Using GLLB-SC in GPAW, we search for the biaxial strain in the (001) plane at which the minimum direct gap of Li3TaTe4O12 (P1) comes to 4.95 eV, allowing a deviation of 0.01 eV. We take the crystal structures from relaxations carried out beforehand with PBE. We can run the calculation only at -2.25, -1.5, -0.75 and 0 %.

At 0 %, the starting point, the calculation yields 5.02 eV. With the first run at the outermost setting and its value too high, all remaining settings lie on a single side. The calculation therefore continues with -0.75 %, which yields 4.98 eV.

A straight line through the two latest runs meets the target near -1.31 %. The closest setting on offer is -1.5 %. It returns 4.95 eV. This lies within the tolerance, and the search ends after three runs.